Search among crystals that contain indium for a target minimum direct gap

HSE06 calculations in VASP 6.6.1 are run one candidate at a time to find which of 12 crystals that contain indium has a minimum direct gap of 1.049 eV, within 0.100 eV. r2SCAN was used beforehand to relax the crystal structures. The mean atomic mass of each candidate is already known and is listed below.

```
candidate,structure,mean atomic mass (u)
In5As4P,I-4m2,90.48
AlGa2InAs4,P-4m2,72.62
ScInO3,P6_3/mmc,41.55
In2AgAsSe2,I-4m2,95.06
InAgSe2,I-42d,95.16
AlIn7P8,P-42m,67.41
Al2InSb3,I-4m2,89.01
NbInO4,I-4m2,45.29
AlIn7Sb2P6,Pm,78.76
AlGaIn2As4,Cm,78.25
In4GeO8,C2/m,50.76
AlIn2AsP2,I-4m2,65.58
```

For crystals that contain indium, earlier results indicate that the minimum direct gap is mostly smaller where the mean atomic mass is higher, which informs the choice of candidate.

Starting with In4GeO8, the minimum direct gap comes out as 2.941 eV.

Since the result is too high, AlIn7Sb2P6 is chosen for its higher mean atomic mass (78.76 u). It gives 0.381 eV.

Using a straight line through the last two results, the target mean atomic mass is about 71.45 u. Among the remaining candidates AlGa2InAs4 is closest, at 72.62 u, and yields 1.266 eV.

From a linear estimate through the last two results, the target lies near a mean atomic mass of 74.13 u. The closest remaining candidate is AlGaIn2As4, at 78.25 u, giving 1.049 eV.

With the target of 1.049 eV met within the tolerance, this crystal is the one that was looked for.